The aim is to find the biaxial strain in the (10-10) plane that brings the volume per atom of Co3Sn2TeSe (R3m) to 16.111 Å³ within 0.040 Å³, using PBEsol calculations performed in VASP. The available runs are restricted to the settings -4.5, -3, -1.5 and 0 %.

The first run, at -3 %, gives 16.366 Å³. As the current value is too high and stretching a crystal usually gives it more volume, the search moves to -4.5 %. The result there is 16.117 Å³. With this result the target of 16.111 Å³ is met within the tolerance, and the search ends.